## The hunt for a set minimum direct gap among crystals that contain nitrogen

Among 11 crystals that contain nitrogen, the aim is one with a minimum direct gap of 1.80 eV, give or take 0.09 eV. The minimum direct gap is calculated with LAK in VASP 6.6.1 for one candidate after another. Before these calculations, the crystal structures had been relaxed with PBEsol. Already on hand for all candidates is the mean atomic mass, given below.

| candidate | structure | mean atomic mass (u) |
|---|---|---|
| YAlGa2N4 | Pm | 38.9 |
| Sc2InN3 | I4/mmm | 41.1 |
| Sc5GaIn2N8 | Cm | 39.8 |
| Sc3BN4 | Pm | 25.2 |
| La3Ti2N3O4 | I-4m2 | 51.5 |
| AlB3N4 | Pm | 14.4 |
| Sc2Al3In2N7 | Cm | 35.6 |
| YSc2AlN4 | Pm | 32.7 |
| Y2Sc2GaN5 | Cm | 40.7 |
| Sc3InN4 | C2/m | 38.2 |
| AlGa3P2N2 | Cmm2 | 40.8 |

Among crystals that contain nitrogen, a higher mean atomic mass has mostly gone together with a smaller minimum direct gap in earlier results, and that pattern guides the search.

The search starts with Sc2InN3, which gives 1.16 eV. To bring the value up, a crystal with a lower mean atomic mass is chosen: Sc2Al3In2N7, at 35.6 u. It gives 3.37 eV. A straight line through the last two results puts the target at a mean atomic mass of about 39.5 u. Of the candidates left, Sc5GaIn2N8 comes nearest (39.8 u), and it gives 1.72 eV. This crystal fits, and the search ends here.